### Locating the pressure at which SeS2 (C2) reaches the wanted lattice parameter a

At which pressure does the lattice parameter a of SeS2 (C2) come to 6.93 Å, within 0.03 Å? We answer this with PBE+D3(BJ) runs in VASP 6.6.1. We can run the calculations only at 0, 1, 2 and 4 GPa.

We start at 0 GPa and get 7.14 Å. We know that pressure usually shortens the lattice parameters. With the value too high, the next setting is 2 GPa, and it returns 6.79 Å. From the last two runs a straight line gives roughly 1.2 GPa. We take 1 GPa as the nearest setting. Result: 6.93 Å. That lies close enough to 6.93 Å, and the search ends after three runs.